## Matching a wanted effective hole mass within crystals that contain iodine: a computational search

Using VASP with PBEsol, we calculate the effective hole mass of 16 crystals that contain iodine, one at a time, until one reaches 0.246 mₑ within 0.040 mₑ.

The table below lists the minimum direct gap for every candidate, taken from earlier calculations.

| candidate | structure | minimum direct gap (eV) |
|---|---|---|
| CsRbI2 | P-3m1 | 3.8 |
| LuCuIN | P3m1 | 1.3 |
| Na3LiICl3 | R3m | 2.7 |
| Na2HgI4 | I-4 | 2.2 |
| Cs3RbI3Cl | R-3m | 3.7 |
| CuI | wurtzite | 1.2 |
| Na6I3N | Fm-3m | 0.7 |
| Tl2SnPbI6 | P4/mmm | 0.4 |
| Rb2SnPbI6 | P4/mmm | 0.6 |
| Li2SnPbI6 | P4/mmm | 0.5 |
| LiI | wurtzite | 4.3 |
| KCuAgI3 | Pmm2 | 1.5 |
| Na4SrSe2I2 | P4/mmm | 2.1 |
| Ca2PI | R-3m | 1.8 |
| SICl | R-3 | 1.5 |
| Zn2PI | R3m | 0.8 |

Earlier results for crystals that contain iodine show that those with a larger minimum direct gap mostly have a larger effective hole mass, which guides our choice among them.

Our first calculation, for Cs3RbI3Cl, yields 0.766 mₑ. The value is above the target. The next candidate should have a smaller minimum direct gap. Na2HgI4 has 2.2 eV, and it gives 0.828 mₑ. The result for Na2HgI4 moved away from the target, against the rule of thumb, so the minimum direct gap is not all that counts. We continue the search. To bring the value down, the search moves to a smaller minimum direct gap and takes LuCuIN (1.3 eV), which gives 0.506 mₑ. The last two results point, on a straight line, to a minimum direct gap of about 0.6 eV. The nearest remaining crystal is Rb2SnPbI6, with 0.6 eV, giving 0.058 mₑ. Fitting a straight line to the last two results gives a minimum direct gap near 0.9 eV. Running Zn2PI, at 0.8 eV, yields 0.229 mₑ. With this result the crystal meets the target of 0.246 mₑ, and we stop after five runs.